## Screening crystals of space group Pmma that contain cobalt for a chosen formation energy

This part of the report searches 9 crystals of space group Pmma that contain cobalt for one with a formation energy of -0.518 eV/atom, within 0.020 eV/atom, and the formation energy of each candidate is calculated in turn with MACE-MPA-0 in MACE.

The following table summarises the volume per atom of each candidate as known from earlier calculations.

```
candidate  volume per atom (Å³)
FeCoNi2                    11.2
Ti2CoPd                    14.5
Y2MnCo2Ni                  15.8
Fe3Co2Rh                   12.4
CoPt                       13.5
LaAl4Co                    18.2
TaAl2Co3                   12.6
CoMo                       12.9
NdAl4Co                    17.7
```

The choice of candidates was guided by earlier results for crystals of space group Pmma that contain cobalt, which show that those with a larger volume per atom mostly have a lower formation energy.

The search begins with Ti2CoPd, for which the calculation gives -0.442 eV/atom. This is too high, so the next candidate should have a larger volume per atom: NdAl4Co, with a volume per atom of 17.7 Å³, which gives -0.521 eV/atom. Since this result lies within the tolerance, this crystal is the one being looked for, and the search was complete after two runs.